Question: which biaxial strain in its plane gives GaSe (single layer) an ionisation energy of 5.947 eV, to within 0.009 eV? Runs with GPAW at the PBEsol level settle it. No setting other than -1.2, 0, +1.2 and +2.4 % can be run.

Starting at +2.4 %, we obtain 5.771 eV. Since the first run was already at an end of the range and came out too low, all remaining settings lie on one side. 0 % is next and gives 5.880 eV. A straight line through the last two runs reaches the target near −1.5 %. The nearest available setting, −1.2 %, gives 5.946 eV. That matches 5.947 eV within tolerance, so the search stops here, after three runs.